There are 13 candidates, all of them crystals of space group I-42m. We want one with a formation energy of −3.42 eV/atom, accurate to 0.10 eV/atom. The calculations use MACE-MPA-0, run in MACE 0.3.16.

Earlier calculations give the mean nearest-neighbour distance of each candidate. The table below lists these values.

| candidate | mean nearest-neighbour distance (Å) |
|---|---|
| ZnCu2PbSe4 | 2.48 |
| ScTi2AuO6 | 2.06 |
| Zr3HfSe8 | 2.65 |
| Mo3P | 2.46 |
| Zr3HfO8 | 2.07 |
| MgZn3O4 | 1.99 |
| ZrHfNb2O8 | 2.06 |
| Zr3HfS8 | 2.54 |
| LaLuAl2O6 | 2.00 |
| Zr2TiSnO8 | 2.01 |
| LuScAl2O6 | 1.94 |
| CaRu2PbO6 | 2.11 |
| KScZr2O6 | 2.19 |

Earlier results for crystals of space group I-42m show a trend. Those with a larger mean nearest-neighbour distance mostly have a higher formation energy. We use this to guide the choice. The first candidate is ZrHfNb2O8. Its formation energy comes out as −3.00 eV/atom. We are above the target. We therefore move to a smaller mean nearest-neighbour distance. The candidate MgZn3O4 has 1.99 Å and gives −1.87 eV/atom. For MgZn3O4, the value went the wrong way. So the mean nearest-neighbour distance does not fully determine the outcome. The search goes on. We are above the target. We therefore move to a smaller mean nearest-neighbour distance. The candidate LuScAl2O6 has 1.94 Å and gives −3.33 eV/atom. This lies within the tolerance. The search therefore stops at this crystal.